This search looks for the biaxial strain in the (111) plane that gives Si (diamond) a minimum optical phonon frequency of 511.5 cm⁻¹, with a tolerance of 2.0 cm⁻¹. All runs use PBE in VASP. The available settings are limited to -2, -1, +1 and +2 %.

A first calculation at +2 % yields 482.4 cm⁻¹. With the extreme setting, the first result was too low. The search therefore continued on the one remaining side with -1 %, which gave 507.2 cm⁻¹.

Continuing in the same direction, the next run at -2 % gives 512.4 cm⁻¹. This meets the target of 511.5 cm⁻¹ within the tolerance, and the search stops after three runs.